Using VASP 6.6.1 with PBEsol, we change the biaxial strain in the (100) plane for CsPbBr2Cl (P4/mmm) until its band gap lies within 0.01 eV of 1.55 eV. No setting other than -1.6, -0.8, 0, +0.8 and +1.6 % can be run.

Starting point: 0 %, giving 1.48 eV. The value is too low, and with only one run the direction is open, so a second run is made at −0.8 %. Result: 1.37 eV. From a straight line through the last two points, the target lies at about +0.51 %. At +0.8 %, the nearest available setting, the run gives 1.52 eV. Right direction, too small a step. The next run is further on, at +1.6 %, and gives 1.54 eV. The result is close enough to 1.55 eV, and the search ends here.